Exercise: which of 12 crystals of space group C2 has a band gap of 4.78 eV, within 0.20 eV? The band gap is calculated with PBE0@PBE in GPAW, one candidate at a time. The crystal structures were relaxed beforehand with PBE.

The mean atomic mass is known in advance for each crystal. Here are the values.

| candidate | mean atomic mass (u) |
|---|---|
| Au2AsPO8 | 52.32 |
| SiO2 | 20.03 |
| Al3SbAs2O12 | 30.25 |
| Mg2SiSnN4 | 31.43 |
| LaYTa2O8 | 59.81 |
| Mg2SiSnAs4 | 61.89 |
| Li4TaSbO6 | 35.54 |
| TaNbN2 | 75.47 |
| Sb2AsPO8 | 39.78 |
| Mg2C2S3O3 | 21.68 |
| Al6SbAs2P3 | 43.87 |
| Al2Ga4As3P2N | 52.80 |

What do earlier results tell us? For crystals of space group C2, the band gap is mostly smaller when the mean atomic mass is higher. We pick candidates with this in mind.

The first candidate is Al2Ga4As3P2N. Its band gap comes out as 1.78 eV. Too low. We move to a lower mean atomic mass and choose Mg2SiSnN4 (31.43 u). This gives 3.94 eV. The last two results define a straight line. On it, the target falls at a mean atomic mass of about 23.12 u. Mg2C2S3O3 comes closest, with 21.68 u, and gives 4.65 eV. This crystal is the one we were looking for.